Finding the biaxial strain in the (001) plane that gives NiGe (Pnma) a set volume per atom

The question is which biaxial strain in the (001) plane brings the volume per atom of NiGe (Pnma) to 13.02 Å³, within 0.01 Å³. Each run uses PBEsol in VASP. Available settings for runs: -3, -2, -1 and 0 %, and none in between.

Starting at 0 % gives 13.12 Å³.

Because stretching a crystal usually gives it more volume, a value that is too high points to -1 %. That setting gives 13.03 Å³.

That is close enough to 13.02 Å³, within tolerance, so no further run is made.